This search looked among 13 crystals of space group P2/m for one with a lattice parameter a of 5.63 Å, within 0.05 Å. Candidates were calculated one after another using rev-vdW-DF2 in Quantum ESPRESSO 7.5.

Each candidate's mean atomic mass was known beforehand, as listed here.

\begin{tabular}{lr}
\hline
candidate & mean atomic mass (u) \\
\hline
TaPtSe4 & 115.32 \\
Zr2HfTiSe8 & 86.71 \\
MoSnS4 & 57.15 \\
PtMoS4 & 69.88 \\
ZrTiTe4 & 108.25 \\
TiPtS4 & 61.86 \\
PtSnSe2S2 & 89.31 \\
PdPtS4 & 71.62 \\
SnPbCl4 & 77.95 \\
WSnTe4 & 135.49 \\
Zr2HfTaSe8 & 97.80 \\
CdPbBr4 & 106.54 \\
PtReSe4 & 116.20 \\
\hline
\end{tabular}

The choice of the next candidate was guided by earlier results for crystals of space group P2/m: in these, a higher mean atomic mass was mostly found together with a larger lattice parameter a.

The first calculation, for Zr2HfTiSe8, gave a lattice parameter a of 6.13 Å. Since the value was too high, TiPtS4 was calculated next, as its mean atomic mass of 61.86 u was lower. The result was 5.61 Å. This crystal satisfied the target within the tolerance, and no further candidates were checked.